Using r2SCAN+D4 in the unnamed plane-wave code, we search for the biaxial strain in the (0001) plane at which the maximum zone-centre phonon frequency without LO shift of InSe (P6_3/mmc) equals 220.85 cm⁻¹ within 0.50 cm⁻¹. Calculations can be run at -0.8, 0, +0.8 and +1.6 % and at no other settings.

We start at 0 % and obtain 227.44 cm⁻¹.

The value is too high. With one run the direction is unknown, so we try +1.6 %, which gives 221.10 cm⁻¹. With 221.10 cm⁻¹ at +1.6 %, the target is met after two runs.